Using Tersoff in LAMMPS, we search for the strain along [0001] under uniaxial stress that gives Si3C (P3m1) a volume per atom of 14.59 Å³, within a tolerance of 0.02 Å³. Only the settings -2.4, -1.2, 0, +1.2 and +2.4 % can actually be computed here.

We start at 0 % and get 14.46 Å³. So far the result is too low. We know that stretching a crystal usually gives it more volume. That points us to +1.2 %, and this run gives 14.55 Å³. Still short of the target, so we push on to +2.4 %, which gives 14.65 Å³. Neither +1.2 % nor +2.4 % gives a result within the tolerance, although the target of 14.59 Å³ lies between them. Of the two, +1.2 % comes closest with 14.55 Å³. Drawing a straight line between the two results, we would reach the target at about +1.7 %.